Selection among sheets that contain selenium by minimum direct gap

Calculations with r2SCAN+D3(BJ)-ATM in the unnamed code, performed for one candidate at a time, were used to find which of 13 sheets that contain selenium has a minimum direct gap of 1.314 eV, within 0.030 eV.

For each candidate, the table below lists the mean nearest-neighbour distance from earlier calculations.

| candidate | form | mean nearest-neighbour distance (Å) |
|---|---|---|
| Sn2SeS3 | 2 layers | 2.59 |
| HfTeSe | single layer | 2.74 |
| MoTeSe | 3 layers | 2.59 |
| WSeS | 4 layers | 2.45 |
| W2SeS3 | single layer | 2.42 |
| BiSbTe2Se | single layer | 2.97 |
| Ga2TeSe | 2 layers | 2.50 |
| WMoSe4 | 3 layers | 2.53 |
| InSe | 3 layers | 2.65 |
| YSbTe2Se | single layer | 2.93 |
| GaSe | 3 layers | 2.44 |
| MoSeS | 4 layers | 2.44 |
| Bi2Sb2Te3Se3 | 2 layers | 2.91 |

Guided by earlier results for sheets that contain selenium, candidates were chosen on the basis that a larger mean nearest-neighbour distance mostly goes with a smaller minimum direct gap among them.

Starting with GaSe, we obtain a minimum direct gap of 1.866 eV.

Next, HfTeSe was chosen for its larger mean nearest-neighbour distance of 2.74 Å, since the previous value was too high. It yields 1.002 eV.

From the last two results, a straight line meets the target at a mean nearest-neighbour distance of roughly 2.63 Å. Among those left, InSe is nearest with 2.65 Å, and its result is 1.302 eV.

The search among crystals stopped here, with the sought crystal identified after three runs.